Finding a desired density of states near the Fermi level among crystals that contain tungsten

We search 14 crystals that contain tungsten for a density of states near the Fermi level of 0.74 states/eV per atom. The tolerance is 0.03 states/eV per atom. Candidates are calculated one after the other with PBE in Elk. The crystal structures were relaxed with r2SCAN beforehand. Below, each candidate appears with its known mean atomic mass.

```
candidate         mean atomic mass (u)
NbWSi3Ge (Cm)                       72
Zr3WN4 (Pm-3m)                      64
AgW (Cmmm)                         146
TiTaWMo (Pmmn)                     127
WSi2 (I4/mmm)                       80
W2SiC (R-3m)                       102
WMo3N4 (P-3m1)                      66
Al5CuW2 (P4/mmm)                    71
TaWN2 (P3m1)                        98
TaPtIrW (Pmm2)                     188
W2MoC3 (P-6m2)                      83
TiAl2W (Pmmm)                       71
WN (wurtzite)                       99
TaWSi2 (R-3m)                      105
```

In earlier results for crystals that contain tungsten, a higher density of states near the Fermi level mostly comes with a higher mean atomic mass. Candidates are chosen with this in mind. A first calculation, for Zr3WN4, gives 0.48 states/eV per atom. Since the value is too low, we try TaWN2. Its mean atomic mass of 98 u is higher. The result is 0.76 states/eV per atom. This crystal matches the target of 0.74 states/eV per atom. No further candidates are needed.